We require the strain along [111] under uniaxial stress that brings the mean nearest-neighbour distance of InP (zinc blende) to 2.5467 Å (tolerance 0.0008 Å). Runs were made with UPET at the PET-MAD-S 1.6+D3(BJ) level. For this study, calculations are possible at -2, -1, 0, +1 and +2 % and at no other setting.

A first calculation at 0 % yields 2.5443 Å.

Because stretching a crystal usually moves its atoms apart, a value that is too low points towards +2 %. That setting is run next and yields 2.5488 Å.

A straight line through the last two runs reaches the target at about +1.1 %. The nearest available setting is +1 %, which gives 2.5464 Å.

The result is within tolerance of the target of 2.5467 Å, and the search closes here.